## GaSb (zinc blende): Debye temperature against pressure

Exercise: at which pressure does the Debye temperature of GaSb (zinc blende) reach 261.01 K, within 0.30 K? We answer this with PBEsol calculations in VASP. Consider only 0, 1, 2, 3 and 4 GPa, since runs at any other setting are not possible here.

At 0 GPa, the calculation yields 254.32 K. At the outermost setting the value is too low. The remaining candidates all lie on one side, and the next is 1 GPa. This run gives 260.31 K.

Right direction, too small a step. At 2 GPa the calculation gives 261.17 K. The tolerance is satisfied, and the search is complete.